Looking through crystals that contain tin for the target volume per atom

Task: among 12 crystals that contain tin, locate one whose volume per atom lies within 0.500 Å³ of 26.099 Å³. Each candidate gets its own PBE calculation in GPAW. For guidance we list the known mean atomic mass of each candidate:

```
candidate   structure  mean atomic mass (u)
LiMgPdSn        F-43m                    64
Hf3SnO8        P4/mmm                    65
Li4InCuSn2       R-3m                    55
GeSnN2          I-42d                    55
SnP         rock salt                    75
SnBiSbS4        I-4m2                    83
Au3PdSn          P3m1                   163
Tl2SnF6         P-3m1                    71
Mn3Al3IrSn      P-6m2                    70
Sn3N4           I-43d                    59
GeSnSe2           R3m                    87
Si2Ge4Sn3C         Cm                    71
```

Earlier results for crystals that contain tin show that those with a higher mean atomic mass mostly have a larger volume per atom. This guides the choice of candidates. Si2Ge4Sn3C goes first, with a volume per atom of 23.566 Å³. Below target, so a higher mean atomic mass is next: GeSnSe2 (87 u) gives 25.650 Å³. The result meets the target of 26.099 Å³, so this crystal is the answer.